Hunting for a particular maximum atomic spin moment among crystals of two elements

We look for a crystal with a maximum atomic spin moment of 1.630 μB, within 0.100 μB, among 10 crystals of two elements, calculating one candidate after another with r2SCAN in VASP 6.6.1. Previous calculations supply the volume per atom of all the candidates, gathered in the table below.

<table>
<tr><th>candidate</th><th>structure</th><th>volume per atom (Å³)</th></tr>
<tr><td>CrTe</td><td>NiAs type</td><td>23.78</td></tr>
<tr><td>NiO</td><td>rock salt</td><td>9.19</td></tr>
<tr><td>Al3Co4</td><td>I4/mmm</td><td>12.09</td></tr>
<tr><td>HoP</td><td>rock salt</td><td>22.44</td></tr>
<tr><td>Fe3Ge</td><td>Cu3Au type</td><td>12.31</td></tr>
<tr><td>Fe3Pt</td><td>Cu3Au type</td><td>13.11</td></tr>
<tr><td>PrB6</td><td>Pm-3m</td><td>10.15</td></tr>
<tr><td>CrRh3</td><td>Cu3Au type</td><td>13.61</td></tr>
<tr><td>AlFe</td><td>CsCl type</td><td>11.56</td></tr>
<tr><td>Ni2Pd</td><td>P-3m1</td><td>12.27</td></tr>
</table>

Looking at earlier results for crystals of two elements, a larger volume per atom generally comes with a larger maximum atomic spin moment. This trend, limited to crystals of two elements, shapes the search.

For CrRh3, the first crystal calculated, the maximum atomic spin moment is 2.936 μB. Since the value is above the target, a crystal with a smaller volume per atom comes next. NiO, whose volume per atom is 9.19 Å³, yields 1.694 μB. This crystal is the one the search set out to find.